## The minimum direct gap of crystals that contain nitrogen and the search for a given value

Which of 11 crystals that contain nitrogen has a minimum direct gap of 1.506 eV, within 0.100 eV? To find out, I calculated the minimum direct gap of the candidates one at a time with LDA+SOC in VASP. The structures were not relaxed in these calculations but had been relaxed with r2SCAN before.

Each candidate's mean atomic mass, known in advance, is given below:

```
candidate  structure  mean atomic mass (u)
LaN         wurtzite                 76.46
YN          P6_3/mmc                 51.46
Sr2SiGeN4        I-4                 41.50
Ca2SiGeN4        I-4                 29.61
Ba2SiGeN4        I-4                 53.93
HfZnN2          P3m1                 67.97
Mg2SiGeN4        I-4                 25.67
Cd2SiGeN4        I-4                 47.70
HfCdN2          P3m1                 79.73
Ge2N2O        Cmc2_1                 37.85
MgHfN2          P3m1                 57.70
```

In earlier results for crystals that contain nitrogen, the mean atomic masses and minimum direct gaps mostly move in opposite directions, a higher mean atomic mass going with a smaller minimum direct gap. I used this when choosing among the candidates. The first calculation, for HfZnN2, gave 2.488 eV. That is too high, so I took a crystal with a higher mean atomic mass next: HfCdN2, with a mean atomic mass of 79.73 u. It gave 1.066 eV. From a linear estimate through the last two results, a mean atomic mass of about 76.09 u would be needed. The nearest candidate left was LaN, at 76.46 u, giving 1.441 eV. This crystal is therefore the one sought, found after three runs.